We search for the biaxial strain in the (001) plane that brings the effective hole mass of WMo3O12 (Pm) to 1.99 mₑ, allowing 0.03 mₑ, using rev-vdW-DF2 in VASP. The setting can take the values 0, +1.5, +3 and +4.5 %, and runs at intermediate settings are not possible.

The search begins at 0 %, which gives 1.75 mₑ.

Run one was made at the edge of the available settings. Its value was too low, which leaves settings on one side only. Setting +3 % comes next and gives 1.97 mₑ. That meets the target of 1.99 mₑ within the tolerance. The search ends after two runs.